The aim was to find the biaxial strain in the (001) plane for which Sr2TaFeO6 (P4/mmm) has a mean nearest-neighbour distance of 2.116 Å, to a tolerance of 0.001 Å. Calculations were carried out with r2SCAN in VASP 6.6.1. Runs are available at 0, +1, +2 and +3 % and at no other settings.

We began at 0 %, which yielded 2.108 Å. The next setting, +1 %, was selected on physical grounds: the value so far was too low, and stretching a crystal usually moves its atoms apart. This run gave 2.117 Å. With this value inside the tolerance, the search was concluded.